The c-axis lattice thermal conductivity at 300 K of SiO2 (P3_121) depends on the pressure. Target: 9 W/(m K), tolerance 1 W/(m K). Each run is a PET-OMAD-S calculation in UPET. Runs are possible at 0, 2, 4 and 8 GPa only.

Run 1 at 8 GPa gives 20 W/(m K). The first run used a setting at the end of the range. Its result was too high. Only settings on one side remain. The next run uses 4 GPa. It gives 17 W/(m K).

Moving the right way, but not yet there. Next run: 0 GPa. It gives 9 W/(m K). This falls within the tolerance, and the search is done.